Searching crystals that contain ruthenium for a target density of states near the Fermi level

Task: among 12 crystals that contain ruthenium, find one whose density of states near the Fermi level is 0.63 states/eV per atom, within 0.03 states/eV per atom. Candidates are computed one after another. We use PBEsol in GPAW. Before these calculations, the structures had been relaxed with PBE.

The table below lists the known mean atomic mass of each candidate.

| candidate | mean atomic mass (u) |
|---|---|
| TiCoRuW (P4mm) | 98 |
| TaRuO4 (Cmmm) | 58 |
| CoNiRuSi6 (I4mm) | 43 |
| Mn3Ru3Ge2 (Amm2) | 77 |
| La2AlRuO6 (P4/mmm) | 50 |
| RuMo (R-3m) | 99 |
| BaRu2As2 (I4/mmm) | 98 |
| FeRuBi2O6 (R3) | 67 |
| Cu2Ru (I4/mmm) | 76 |
| PdRu4Si (P-6m2) | 90 |
| AlRuBi2O6 (R3) | 64 |
| RuWO4 (Cmmm) | 58 |

Earlier results for crystals that contain ruthenium show a pattern. Those with a higher mean atomic mass mostly have a higher density of states near the Fermi level. This guides the choice.

RuWO4 is calculated first. Its density of states near the Fermi level is 0.48 states/eV per atom.

Too low. The next candidate needs a higher mean atomic mass. We take FeRuBi2O6, at 67 u. The result is 0.64 states/eV per atom.

The result meets 0.63 states/eV per atom. So this crystal is the answer.